## Tuning the mean nearest-neighbour distance of MgZnGeSnO6 (R3) by changing the pressure

Using rigid-ion Morse in LAMMPS 22 Jul 2025, we will search for the pressure at which the mean nearest-neighbour distance of MgZnGeSnO6 (R3) comes to 1.924 Å, allowing a deviation of 0.001 Å. Before you choose, check which settings are available. The calculations exist only for 0, 2, 4 and 6 GPa.

Our first try is at 0 GPa, and it gives 1.934 Å. So far the value is too high. Since pressure usually brings the atoms closer together, the next setting should lie on the side this points to, so we try 4 GPa. It gives 1.923 Å. Here the result matches the target of 1.924 Å within the tolerance, and the search ends.